Finding the biaxial strain in the (010) plane that gives FeCoB2 (Pmn2_1) the wanted mean nearest-neighbour distance

For FeCoB2 (Pmn2_1), we look for the biaxial strain in the (010) plane at which the mean nearest-neighbour distance comes to 1.964 Å, allowing 0.001 Å either way. We use revPBE in the unnamed code for each calculation. For this question, the runs are limited to -1.5, -1, -0.5 and 0 %. Other settings cannot be computed here.

At 0 %, the first calculation gives 1.968 Å.

The current result is too high. We can use what we know, namely that stretching a crystal usually moves its atoms apart, to pick -0.5 % as the next setting. It gives 1.963 Å.

That is close enough to the target of 1.964 Å, so the search stops here after two runs.

Interpolating between the runs, the value would be exactly 1.964 Å at about -0.400 %.